Which of 12 crystals that contain arsenic has a minimum optical phonon frequency of 38.0 cm⁻¹, to within 2.0 cm⁻¹? To answer this, the minimum optical phonon frequency is calculated for one candidate at a time, with LDA in VASP. Each candidate's volume per atom, known from earlier work of this kind, is given in the table that follows.

<table>
<tr><th>candidate</th><th>structure</th><th>volume per atom (Å³)</th></tr>
<tr><td>AuSiAs</td><td>half-Heusler</td><td>19.1</td></tr>
<tr><td>Ga4AsP3</td><td>Amm2</td><td>20.2</td></tr>
<tr><td>In3SbAsP</td><td>Imm2</td><td>28.5</td></tr>
<tr><td>Al2Ga2InAs5</td><td>R3m</td><td>23.3</td></tr>
<tr><td>GaInAsP</td><td>R3m</td><td>23.5</td></tr>
<tr><td>Mg2AsBr</td><td>R3m</td><td>27.3</td></tr>
<tr><td>LaAsO4</td><td>I4_1/amd</td><td>14.5</td></tr>
<tr><td>CsAsF6</td><td>R-3</td><td>15.1</td></tr>
<tr><td>Al2BiAs</td><td>R3m</td><td>26.6</td></tr>
<tr><td>Al5SbAs2P2</td><td>I-4m2</td><td>22.6</td></tr>
<tr><td>GaIn2SbAs2</td><td>P3m1</td><td>27.7</td></tr>
<tr><td>Al2Ga2InAs5</td><td>Imm2</td><td>23.3</td></tr>
</table>

Since earlier results for crystals that contain arsenic show the minimum optical phonon frequency mostly to be lower when the volume per atom is larger, the candidates are chosen with this in mind.

The first candidate is Mg2AsBr, whose minimum optical phonon frequency comes out as 45.4 cm⁻¹. Since the value exceeds the target, the next candidate should have a larger volume per atom. This is In3SbAsP, at 28.5 Å³, which yields 38.8 cm⁻¹. That matches the target, 38.0 cm⁻¹, and the search ends here.